# Screening crystals of space group I-4m2 for a given band gap

The aim is to find which of 15 crystals of space group I-4m2 has a band gap of 1.03 eV, within 0.04 eV. The band gap is calculated with PBEsol in Elk 10.4.9, one candidate at a time. All structures had first been relaxed using PBE, and these calculations start from the relaxed geometries. The following table gives the known mean atomic mass of every candidate.

\begin{tabular}{lr}
\hline
candidate & mean atomic mass (u) \\
\hline
Hg3TeS2 & 132.25 \\
TaNbO4 & 56.31 \\
Si2Ge & 42.93 \\
AlIn2N3 & 49.77 \\
Cd5Te3Se2 & 110.28 \\
AlIn2Sb3 & 103.65 \\
AlIn2SbAs2 & 88.04 \\
LaPdRuSn2 & 116.76 \\
Ga3SbAs2 & 80.13 \\
AlIn2SbP2 & 73.39 \\
GaIn2P3 & 65.38 \\
SnPb & 162.95 \\
Zn3TeS2 & 64.64 \\
GeSnO4 & 42.56 \\
Cd3TeS2 & 88.16 \\
\hline
\end{tabular}

In earlier results for crystals of space group I-4m2, those with a higher mean atomic mass mostly had a smaller band gap. The search relies on this trend when choosing candidates. The first candidate is Hg3TeS2, whose band gap comes out as 0.00 eV. This is too low, so the next candidate should have a lower mean atomic mass: GeSnO4, with 42.56 u. It gives 1.01 eV. That result is within the tolerance, so this is the crystal that was sought.